Finding the pressure that gives Ti2Ta2NbC5 (R3m) a chosen lattice parameter a

We want the pressure at which Ti2Ta2NbC5 (R3m) has a lattice parameter a of 3.1032 Å, within 0.0007 Å. To find it, runs are made with PBEsol in VASP. The choice of settings is limited to 0, 1.5, 3 and 4.5 GPa, and no further values can be calculated.

Starting at 0 GPa, we obtain 3.1081 Å.

The current value is too high. It is known that pressure usually shortens the lattice parameters, so the appropriate next step is 3 GPa, for which the value is 3.0982 Å.

A linear estimate from the last two runs puts the target at roughly 1.5 GPa. We therefore run at 1.5 GPa, the closest available setting, and obtain 3.1031 Å.

Since this is close enough to 3.1032 Å, the search ends at this point.